### Search for a target ionisation energy among films with (110) faces

To find which of 13 films with (110) faces had an ionisation energy of 5.578 eV (tolerance 0.050 eV), I calculated the ionisation energy candidate by candidate using PySCF with PBE. All structures had been relaxed with PBEsol first, and the calculations here were done on those. The band gap of each candidate was already known from earlier calculations:

\begin{tabular}{lrrr}
\hline
candidate & crystal structure & film & band gap (eV) \\
\hline
AlN(110) & zinc blende & 7.7 Å & 2.41 \\
CdSe(110) & zinc blende & 10.7 Å & 1.35 \\
PbS(110) & rock salt & 12.5 Å & 1.05 \\
GaSb(110) & zinc blende & 4.3 Å & 0.95 \\
InN(110) & – & 11 Å, In at the surface & 0.45 \\
CdTe(110) & zinc blende & 13.9 Å & 1.33 \\
TiNiSn(110) & half-Heusler & 4.1 Å & 0.19 \\
PbSe(110) & rock salt & 17.5 Å & 0.69 \\
VGaS4(110) & Cmcm & 5.6 Å & 0.90 \\
AlIn2N3(110) & – & 11 Å, Al at the surface & 0.35 \\
ZnSe(110) & zinc blende & 10.0 Å & 1.92 \\
SnS2(110) & I-42d & 10.2 Å & 1.52 \\
Sb4Te3Se3(110) & P-1 & 7.0 Å & 0.67 \\
\hline
\end{tabular}

For films with (110) faces, a larger band gap had mostly gone with a higher ionisation energy in earlier results. I chose candidates with that in mind.

1. The search began with TiNiSn(110), for which I got 4.148 eV.
2. Too low, so I moved to a larger band gap and tried SnS2(110), whose band gap is 1.52 eV. The result was 6.506 eV.
3. Too high, so I moved to a smaller band gap and tried Sb4Te3Se3(110), whose band gap is 0.67 eV. The result was 4.924 eV.
4. From a linear estimate based on the last two results, the target corresponded to a band gap of roughly 1.02 eV. The closest remaining candidate was PbS(110), at 1.05 eV, which gave 4.378 eV.
5. The step to PbS(110) led away from the target, against expectation, so the band gap did not tell the whole story. The search continued. Since the value was too low, I went for CdSe(110), with a larger band gap of 1.35 eV. It came out at 5.575 eV.

That matched the target of 5.578 eV within the tolerance, which made this crystal the answer.